Screening crystals of space group Cmmm by shear modulus

The question was which of 14 crystals of space group Cmmm has a shear modulus of 44 GPa, to within 2 GPa. I calculated the shear modulus for one candidate at a time with PET-OMat-S in UPET 0.3.1. For each candidate, the volume per atom is known from earlier work, and I've listed it below.

```
candidate,volume per atom (Å³)
TiNbMn2O8,11.0
TiFe3Co2,12.0
TiMo3,15.9
Al5Co2Ru3,12.8
Al5Co2Ni3,11.9
AlIn3Pt2,21.3
HfVCo4Si4,12.9
Co2IrSn3,18.2
MnCr2Ni2Pt3,13.5
GdGa2Cu,19.1
MgFeF4,12.1
Al8Ni5Cu2Rh,12.5
YNi2Pt3,16.4
Y2AlGaPt8,18.0
```

I chose candidates with one trend in mind: in earlier results for crystals of space group Cmmm, those with a larger volume per atom tend to have a lower shear modulus.

The search began with AlIn3Pt2, giving 27 GPa. Too low, so I moved to a crystal with a smaller volume per atom, namely GdGa2Cu (19.1 Å³), which gave 44 GPa. So the answer is GdGa2Cu, at 44 GPa, found in two runs.